## Which share of Mo replaced by W gives Mo (bcc) the wanted density of states near the Fermi level

Question: which share of Mo replaced by W brings the density of states near the Fermi level of Mo (bcc) to 0.680 states/eV per atom, within 0.010 states/eV per atom? Method: PBEsol in the unnamed plane-wave code. The settings that can be computed are 0, 50, 75 and 100 %.

At 75 %, the first result is 0.519 states/eV per atom. Too low. A single run cannot show the direction, so 100 % is tried next. It gives 0.481 states/eV per atom.

Wrong direction. The search switches to 50 %. There the value is 0.546 states/eV per atom. Still short of the target, though the last step helped. The search goes on to 0 %. There the value is 0.680 states/eV per atom. This is within the tolerance of the target. The search ends.